## Finding the share of Nb replaced by W at which Nb (bcc) reaches a wanted Poisson's ratio

This search targets a Poisson's ratio of 0.2936 (within 0.0050) for Nb (bcc), varying the share of Nb replaced by W. All runs use PBEsol in VASP. Runs can be performed at 25, 50, 75 and 100 %, but not at any intermediate setting.

A first run at 25 % gives 0.3973. The first run used an end setting of the range and gave a value that is too high, so only settings on one side remain. We therefore continue with 50 %, which gives 0.3472. A straight line through the last two runs reaches the target at about 77 %. The nearest available setting, 75 %, gives 0.3040. Going further in the same direction, to 100 %, yields 0.2923. The result falls within the tolerance, and no further runs are needed. By interpolation, the setting for exactly 0.2936 is close to 97.2 %.